Screening crystals that contain bromine for a target effective electron mass

In this exercise we look among 10 crystals that contain bromine for one with an effective electron mass of 0.323 mₑ, within 0.005 mₑ. The effective electron mass is calculated for one candidate at a time with TPSS in Quantum ESPRESSO. The crystal structures used here had been relaxed beforehand with PBEsol. For every candidate the band gap is known from earlier calculations, and the table below summarises these values.

| candidate | structure | band gap (eV) |
|---|---|---|
| RbBr2F | P4/mmm | 1.8 |
| Cs2IBr | P4/mmm | 4.4 |
| Cs3I2Br | C2/m | 4.3 |
| Na3BrCl2 | P-3m1 | 4.6 |
| Rb3BrCl2 | P-3m1 | 5.1 |
| CsBr | CsCl type | 4.9 |
| BaBrF | P4/nmm | 5.0 |
| K3BrCl2 | P-3m1 | 5.1 |
| Cs3BrCl2 | P-3m1 | 5.2 |
| CuBr | wurtzite | 0.8 |

The choice of candidates is guided by earlier results for crystals that contain bromine, in which a larger band gap mostly comes with a larger effective electron mass.

The calculation for BaBrF, our first candidate, yields 0.506 mₑ. The result lies above the target. Following the rule of thumb, we pick a crystal whose band gap is smaller, namely CuBr (0.8 eV), and obtain 0.166 mₑ. The result lies below the target. Following the rule of thumb, we pick a crystal whose band gap is larger, namely Cs3I2Br (4.3 eV), and obtain 0.296 mₑ. Since we are below the target, the next candidate should have a larger band gap. We choose Na3BrCl2, whose band gap is 4.6 eV, and get 0.374 mₑ. A straight line through the last two results puts the target at a band gap of about 4.4 eV. Nearest remaining: Cs2IBr (4.4 eV), which gives 0.323 mₑ. This is close enough: Cs2IBr gives 0.323 mₑ, which meets the target of 0.323 mₑ. In all, we needed five runs.